### Finding the share of Ge replaced by Si that gives Ge (diamond) a chosen volume per atom

For Ge (diamond), we look for the share of Ge replaced by Si that gives a volume per atom of 24.0 Å³, to within 0.2 Å³. Each run is a PBE calculation in the unnamed plane-wave code. The choice is restricted to 0, 12.5, 62.5, 75 and 100 %, since these are the only settings at which a run can be made.

We begin at 62.5 % and obtain 21.5 Å³. Too low, then. One point says nothing about direction, so we add a run at 100 % and obtain 20.5 Å³.

The last step went the wrong way, so we turn to 12.5 %, on the other side. This gives 23.4 Å³. We moved in the right direction, but too little. The next run, further on at 0 %, gives 23.9 Å³. This meets the tolerance, and no further runs are needed.